This search looks among 11 crystals that contain tellurium for one whose minimum direct gap is 1.564 eV within 0.100 eV, calculating candidates one by one with LAK in VASP 6.6.1. The calculations start from structures that had already been relaxed with PBEsol. The candidates and their known mean atomic mass are listed below.

| candidate | structure | mean atomic mass (u) |
|---|---|---|
| Cd3TeSeS | Imm2 | 96.0 |
| Be3CdTe4 | Cm | 81.2 |
| Cd5Te2SeS2 | R3m | 96.0 |
| Ca5Te4O | I4/mmm | 72.7 |
| Pb5Te4Se | R-3m | 162.5 |
| BeTe | wurtzite | 68.3 |
| Zn4TeSe2S | Pm | 72.4 |
| K2TeO3 | P-3 | 42.3 |
| Hf4TeSe7 | Cm | 116.2 |
| Pb2TeSe5 | C2/c | 117.1 |
| Cd5HgTeSe5 | P3m1 | 107.1 |

Earlier results for crystals that contain tellurium show that those with a higher mean atomic mass mostly have a smaller minimum direct gap, and this guided the choice of candidates.

1. For the first candidate, Cd5HgTeSe5, the calculation gives 0.314 eV.
2. With the result too low, the search moves to Ca5Te4O, whose mean atomic mass of 72.7 u is lower, and obtains 1.599 eV.

This crystal therefore meets the target of 1.564 eV, which completes the search after two runs.